Finding the strain along [11-20] under uniaxial stress at which TiSiC2 (P3m1) reaches the wanted band gap

The task was to find, by calculation with PBEsol in VASP, the strain along [11-20] under uniaxial stress at which TiSiC2 (P3m1) has a band gap of 0.74 eV within 0.01 eV. Keep in mind that we can run it at -2.4, -1.6, -0.8 and 0 %, and at no other setting.

The first setting tried was 0 %, and it gave 0.79 eV. The first run was at one end of the available settings, and its result came out too high. That leaves only the settings on one side, so the next run used −0.8 %, which gives 0.74 eV. With 0.74 eV at −0.8 %, the target is met. In all, this took two runs.